Tuning the maximum zone-centre phonon frequency without LO shift of HfSnO4 (Cmmm) by means of the biaxial strain in the (100) plane

At what biaxial strain in the (100) plane does the maximum zone-centre phonon frequency without LO shift of HfSnO4 (Cmmm) reach 747.45 cm⁻¹, to within 3.00 cm⁻¹? This is answered with a series of PBE calculations in VASP. The permitted settings are fixed at -0.8, 0, +0.8 and +1.6 %, and no other values can be requested.

The first run, at 0 %, gives 738.41 cm⁻¹. This is too low, and one run does not show which way to go, so a second run is made at +1.6 %. It gives 714.66 cm⁻¹. A straight line through the last two runs reaches the target at about -0.61 %. The nearest available setting is -0.8 %, which gives 753.98 cm⁻¹. Neither -0.8 % nor 0 % gives a result within the tolerance, although the target of 747.45 cm⁻¹ lies between their values and no setting exists between them. The best available is -0.8 % with 753.98 cm⁻¹. By straight-line interpolation, the target would be reached at about -0.46 %.